A target elastic constant C12 among crystals of space group P6_3/mmc that contain lead

The goal is an elastic constant C12 of 45 GPa, with a tolerance of 2 GPa, among 8 crystals of space group P6_3/mmc that contain lead. We work through them one by one with PET-OMat-S calculations in UPET.

We can start from what earlier calculations tell us, namely the volume per atom of each candidate:

| candidate | volume per atom (Å³) |
|---|---|
| GdHgPb | 27.4 |
| Li2InPb | 25.6 |
| MnCoPb | 16.0 |
| ZrCuPb | 19.8 |
| Nb2PbC | 16.7 |
| Na2SnPb | 31.1 |
| Mg2PtPb | 21.0 |
| GdInPb | 28.5 |

We can lean on what is known for crystals of space group P6_3/mmc that contain lead. There, those with a larger volume per atom have mostly shown a lower elastic constant C12, and this guides the choice.

For the first run we take Mg2PtPb and get 103 GPa. We're over the target, so the next candidate should have a larger volume per atom. Na2SnPb has 31.1 Å³, and it comes out at 35 GPa. Using a straight line through the two latest results, we'd want a volume per atom of about 29.6 Å³. Among those left, GdInPb is nearest at 28.5 Å³, and its result is 71 GPa. Think of it as an interval on the number line, from 28.5 Å³ to 31.1 Å³. That's where the volume per atom ought to be, given the results and the rule behind the search. Every untried candidate lies outside it. The nearest point we actually reached is Na2SnPb, at 35 GPa, so the search ends there.